### Finding the share of Si replaced by Ge that gives VCoSi (half-Heusler) a chosen mean nearest-neighbour distance

For VCoSi (half-Heusler), the share of Si replaced by Ge is varied until the mean nearest-neighbour distance reaches 2.372 Å within 0.002 Å, with each run calculated by SevenNet-l3i5 in SevenNet 0.13.0. The choice is limited to 0, 25, 50, 75 and 100 %, because runs were possible only at these settings.

Starting at 25 % gives a value of 2.360 Å. Too low so far, and with only one run the direction is not known. A second run at 50 % gives 2.373 Å.

The result lies close enough to 2.372 Å to count as a match, and the search stopped here. By interpolation between the runs, exactly 2.372 Å corresponds to about 48.1 %.